## Minimum direct gap of In2SeS (P-3m1) as a function of biaxial strain in the (0001) plane, and where it meets the target

At what biaxial strain in the (0001) plane does the minimum direct gap of In2SeS (P-3m1) come to 0.33 eV, within 0.04 eV? The runs below, done with LDA in FLEUR, answer this. The structures used here come from an earlier relaxation with PBE+D3(BJ), not with the method used for these values. Keep in mind that we can run it at -4.5, -3, -1.5 and 0 %, and at no other setting.

Starting at −1.5 %, the result was 0.59 eV. This is above the target, but a single run doesn't show which way to move. A second run at −3 % gave 0.84 eV. The linear estimate from the two latest runs is about +0.1 %. At 0 %, the nearest setting available, the result was 0.33 eV. This result is close enough to 0.33 eV, so no further runs are needed. The search took three runs in total.